Which of 12 crystals of space group P3m1 has a density of 5.22 g/cm³, within 0.20 g/cm³? The density is calculated with PET-MAD-S 1.6 in UPET 0.3.1, one candidate at a time.

Known mean atomic masses of the candidates:

| candidate | mean atomic mass (u) |
|---|---|
| Al3Ga2In3N8 | 42.31 |
| Pb2TeS | 143.51 |
| Zn3Pb3Te5Se | 127.89 |
| ZrTa5CN5 | 89.83 |
| TaAl2WN4 | 59.35 |
| NaAgF2 | 42.21 |
| GeSn2Pb | 129.31 |
| ScAl2InN4 | 33.72 |
| HfTiPC | 67.34 |
| Ga6PN5 | 43.28 |
| Zn6SeS5 | 52.63 |
| Al3In3Sb5N | 87.35 |

In earlier results for crystals of space group P3m1, the density is mostly higher where the mean atomic mass is higher. This was taken as a guide for the search among crystals of space group P3m1.

For ScAl2InN4, taken first, the density is found to be 4.43 g/cm³. Too low. Next is Al3Ga2In3N8, whose mean atomic mass is higher (42.31 u). Result: 5.61 g/cm³. By the linear estimate, the mean atomic mass should be about 39.47 u. Nearest among the remaining crystals: NaAgF2, 42.21 u, giving 5.25 g/cm³. This matches the target within the tolerance, and the search ends with this crystal.